Films with (11-20) faces with a chosen electron affinity

Which of these 12 films with (11-20) faces has an electron affinity of 4.53 eV, within 0.06 eV? The electron affinity is calculated with PW91 in SIESTA 5.4.2, one candidate at a time. Here are the candidates together with their band gap, as found in earlier calculations.

| candidate | crystal structure | film | band gap (eV) |
|---|---|---|---|
| CuCl(11-20) | wurtzite | 7.7 Å | 1.648 |
| MgTe(11-20) | wurtzite | 6.8 Å | 2.750 |
| MgZnO2(11-20) | R-3m | 7.5 Å | 0.879 |
| Cd2SeS(11-20) | R-3m | 8.0 Å | 0.285 |
| Sc2Ga5In3N10(11-20) | – | 8 Å, Sc at the surface | 1.379 |
| Si(11-20) | P6_3/mmc | 11.4 Å, H-capped | 1.236 |
| SiGe2Pb3(11-20) | P3m1 | 4.5 Å | 0.383 |
| Al2Ga5In3N10(11-20) | – | 8 Å, Al at the surface | 1.053 |
| Mg2TeSe(11-20) | – | 9 Å, Se at the surface | 2.711 |
| ZnCdTe2(11-20) | R3m | 6.8 Å | 1.668 |
| In2PN(11-20) | P3m1 | 7.8 Å | 0.709 |
| MgSe(11-20) | wurtzite | 10.5 Å | 2.844 |

Among films with (11-20) faces, a larger band gap has mostly gone with a smaller electron affinity in earlier results. That is a useful guide for picking the next candidate. The first crystal calculated is MgTe(11-20). Its electron affinity is 3.00 eV. To bring the value up, a crystal with a smaller band gap is needed. In2PN(11-20), with a band gap of 0.709 eV, gives 4.55 eV. This is the crystal that was being looked for, so the search ends here.